Calculations with r2SCAN, done in the unnamed plane-wave code, are used to find the biaxial strain in the (001) plane at which the density of Na4CuPdF8 (P-1) comes to 3.879 g/cm³, within a tolerance of 0.006 g/cm³. For reference, the available settings are -1.2, 0, +1.2 and +2.4 %, and no others.

Starting at 0 %, the calculation gives 3.920 g/cm³. The current value is too high. From physics, stretching a crystal usually lowers its density, so the search steps to +1.2 %. This gives 3.876 g/cm³. This falls within the tolerance, so the search is complete. An interpolation between the runs places an exact value of 3.879 g/cm³ at roughly +1.12 %.